This brief records a search for the biaxial strain in the (010) plane that brings the density of Al3Ga2InN6 (Cm) to 4.99 g/cm³, to within 0.02 g/cm³, using PET-OMat-S as implemented in UPET. The runs were restricted to -2.4, -1.2, 0, +1.2 and +2.4 %, and no other settings can be evaluated.

The first run, at +1.2 %, gives 4.82 g/cm³. At this stage the result is too low. It is known that stretching a crystal usually lowers its density. The search therefore moves to 0 %, where the value is 4.90 g/cm³. The straight line through the previous two results meets the target at about -1.3 %. Taking the nearest available setting, -1.2 %, the value obtained is 4.99 g/cm³. With this result inside the tolerance, the search stops.